Tuning the density of ZrNb3B8 (P6/mmm) by share of Nb replaced by Ti

The aim is to find the share of Nb replaced by Ti at which ZrNb3B8 (P6/mmm) has a density of 5.646 g/cm³, to within 0.090 g/cm³. Calculations were carried out with PBEsol in the unnamed plane-wave code. Calculations are available only at 0, 33.3, 66.7 and 100 %.

At 0 %, the initial calculation yields 6.776 g/cm³. The value from the first run, taken at an end of the range, was too high. Since the search cannot go further in that direction, it proceeds to 33.3 %, where the value is 6.213 g/cm³. A straight line through the last two runs reaches the target at about 67 %. The nearest available setting, 66.7 %, gives 5.632 g/cm³. The result is within the tolerance, so no further runs are needed. The search required three runs in total.